Target: a band gap of 2.626 eV for MgZnSe2 (Cm), with a tolerance of 0.004 eV. We vary the biaxial strain in the (100) plane and calculate each case with r2SCAN in VASP. The settings we can actually compute are -1.6, -0.8, 0, +0.8 and +1.6 %, and no others.

The first run, at 0 %, gives 2.609 eV. This is below the target, and one run is not enough to know which way to move. At +0.8 % the result is 2.525 eV. That step went the wrong way, so we try -1.6 %, on the other side. It gives 2.636 eV. Since -1.6 % and 0 % bracket the target, the next run is at -0.8 %, between them: 2.627 eV. That lands within the tolerance around the target 2.626 eV, and we stop. If we interpolate, the exact value 2.626 eV falls at roughly -0.756 %.